The aim was to find the biaxial strain in the (0001) plane at which the band gap of ScInN2 (P3m1) reached 2.952 eV, within 0.007 eV. This was determined by calculations with B3LYP in VASP 6.6.1. The crystal structures had been relaxed beforehand with PBEsol. Calculations could be carried out only at -1.5, -0.75, 0, +0.75 and +1.5 %.

The search began at −1.5 %, where the calculation gave 2.985 eV. At the outermost setting, the first run had returned a value above the target. The search continued on the one remaining side with −0.75 %, which gave 2.975 eV. A straight line through the last two runs reached the target at about +0.98 %. The nearest available setting, +0.75 %, gave 2.926 eV. From the last two runs, a linear estimate placed the target at roughly −0.05 %. The nearest setting available was 0 %, which gave 2.955 eV. This was within the tolerance, and the search ended.